**Searching crystals that contain selenium for a target Debye temperature**

One candidate at a time, calculations with LDA in SIESTA determine the Debye temperature until one of 11 crystals that contain selenium gives 404.9 K within 6.0 K. For every candidate, the mean atomic mass is already known and appears in the table.

| candidate | structure | mean atomic mass (u) |
|---|---|---|
| CdPbSe2 | R-3m | 119.39 |
| TiSe2 | Pa-3 | 68.60 |
| Sn3Te2Se | P-3m1 | 115.05 |
| MgZnSe2 | P3m1 | 61.91 |
| LiAl2AgSe4 | I-4 | 60.58 |
| Al2CuAsSe2 | I-4m2 | 58.40 |
| ZnCd2Hg2Se5 | Imm2 | 108.62 |
| Mg3Te2Se | I-4m2 | 67.85 |
| Pb3SeS2 | P-3m1 | 127.45 |
| MgSe | rock salt | 51.64 |
| MgCdHgSe3 | P3m1 | 95.70 |

For crystals that contain selenium, earlier results link a higher mean atomic mass to a lower Debye temperature in most cases. The choice of the next candidate follows this trend. A calculation for TiSe2, the first candidate, gives a Debye temperature of 302.4 K. Too low. A candidate with a lower mean atomic mass follows, namely Al2CuAsSe2 at 58.40 u, and yields 317.5 K. That is too low, so the next candidate has a lower mean atomic mass: MgSe, with a mean atomic mass of 51.64 u. It gives 402.9 K. With this match, the search concludes after three runs.